The aim is the thickness of a film with (11-20) faces that brings the mean nearest-neighbour distance of MgZnO2 (P3m1) to 1.9242 Å, within 0.0010 Å. Calculations with PET-MAD-S 1.6 in UPET answer this. Runs exist for 4.9, 6.5, 8.2 and 9.8 Å and for no other setting.

The first run, at 6.5 Å, gives 1.9033 Å. The value is too low. Since a single run gives no direction, a second run follows at 4.9 Å, giving 1.9025 Å.

Reversing direction, the run at 8.2 Å gives 1.9189 Å, as the last step had moved away from the target. Right direction, but not far enough. The next run, at 9.8 Å, gives 1.9244 Å. This is within tolerance of the target, and the search ends.